### On the pressure required for a given volume per atom of TaS2 (CdI2 type)

Which pressure brings the volume per atom of TaS2 (CdI2 type) to 17.190 Å³, within 0.080 Å³? Calculations with LDA in SIESTA 5.4.2 can answer this. No settings other than 0, 2, 4 and 8 GPa can be used for the runs.

At 0 GPa, the calculation gives 17.727 Å³.

At this point the result is too high. It is known that pressure lowers the volume per atom, so the search moves to 4 GPa. This gives 16.750 Å³.

Drawing a straight line through the two most recent points puts the target near 2.2 GPa, so the next run is at 2 GPa, the closest setting available, and it yields 17.169 Å³.

That is close enough to the target of 17.190 Å³, and the search concludes after three runs.